Calculations with PBE in Quantum ESPRESSO 7.5 search 10 crystals of three elements for a refractive index of 1.659, within 0.030. One candidate is calculated at a time. Earlier calculations give the minimum direct gap of each candidate. The table below lists them.

```
candidate,structure,minimum direct gap (eV)
AgBF4,Cmcm,3.2
Ca2PI,R-3m,1.9
Y2Zr2O7,Fd-3m,2.9
GaAlN2,Pmc2_1,2.9
ZrHfO4,Cmmm,3.6
NbTl3Se4,I-43m,2.1
CsCaBr3,P6_3/mmc,4.2
HfSi3O8,C2/m,3.5
ScAlO3,Pnma,4.7
YAlN2,C2/m,2.0
```

Earlier results for crystals of three elements show that those with a larger minimum direct gap mostly have a lower refractive index. This trend guided the choice of candidates.

First, HfSi3O8 is tried. It gives a refractive index of 1.988.

This lies above the target. A larger minimum direct gap is needed. CsCaBr3 has 4.2 eV and gives 1.677.

This is the crystal that was looked for. No further crystals were checked.